We ask at which share of Ni replaced by Co the density of LaZnNi4 (P-6m2) reaches 8.111 g/cm³, within 0.005 g/cm³. We answer this with PET-OMat-S calculations in UPET. Calculations are available only at 0, 12.5, 50, 75 and 100 %.

The first run, at 100 %, gives 8.096 g/cm³. Starting from the end of the range gives a value that falls short of the target. All remaining settings lie on one side. The next choice is 50 %, giving 8.139 g/cm³. A linear estimate places the target near 83 %. The closest available setting is 75 %. The run gives 8.108 g/cm³. It matches 8.111 g/cm³ within the tolerance. The search ends after three runs.